At what biaxial strain in the (001) plane does SrCaTi2O6 (Amm2) get a mean nearest-neighbour distance of 1.995 Å, within 0.001 Å? Calculations with LDA in SIESTA answer that. As for the grid, it covers -3, -2, -1 and 0 % and nothing in between, since no other settings could be run.

At -3 %, the first calculation comes out at 1.984 Å. So far the result is too low, and stretching a crystal usually moves its atoms apart. That points to -2 %, and running it gave 1.995 Å. That is within tolerance of the target, so the search stops here.